## Search over share of Cs replaced by K for a wanted mean nearest-neighbour distance of Cs3ScV2O8 (P-3m1)

This search looked for the share of Cs replaced by K that brought the mean nearest-neighbour distance of Cs3ScV2O8 (P-3m1) to 2.033 Å, with a tolerance of 0.005 Å, using PBE in Quantum ESPRESSO 7.5. Only the settings 0, 33.3, 66.7 and 100 % were available for the runs.

At 66.7 %, the first run gave 1.996 Å. Being too low, the first result alone did not indicate which way to move. A second run at 100 % gave 1.963 Å.

A straight line through the last two runs reached the target at about 29 %. The nearest setting available was 33.3 %, which gave 2.030 Å. The result lay close enough to the target of 2.033 Å, so the search stopped here.